Which of 11 crystals that contain aluminium has an effective hole mass of 1.41 mₑ, within 0.02 mₑ? The effective hole mass is calculated for one candidate at a time with LDA in CP2K 2026.2. The calculations start from structures relaxed beforehand with PBE+D3(BJ). Earlier calculations give the band gap of every candidate, as set out in the following table.

\begin{tabular}{lrr}
\hline
candidate & structure & band gap (eV) \\
\hline
Al2AsPSe4S4 & P-4 & 1.14 \\
AlGaIn4Se3S3 & Cm & 1.19 \\
Al2Ga9InSe3S9 & P31m & 1.14 \\
AlPSe2S2 & P-4 & 1.45 \\
Al8Se5S3 & P3m1 & 1.15 \\
Al3Ga5Se6S2 & P3m1 & 0.81 \\
Al2AsPSe4S4 & P2 & 1.14 \\
AlBN2 & R3 & 1.98 \\
AlGa3SeS3 & P3m1 & 1.27 \\
Al4TeSe2S & P3m1 & 0.53 \\
AlGa9In2Se3S9 & P31m & 0.99 \\
\hline
\end{tabular}

Within crystals that contain aluminium, earlier work shows that a larger effective hole mass is mostly found together with a larger band gap, and candidates are chosen accordingly. AlGa9In2Se3S9 is taken first. Its effective hole mass is 0.31 mₑ. The value lies below the target, so AlBN2, whose band gap of 1.98 eV is larger, is calculated next, giving 1.40 mₑ. The result falls within the tolerance of the target, so this is the crystal being sought.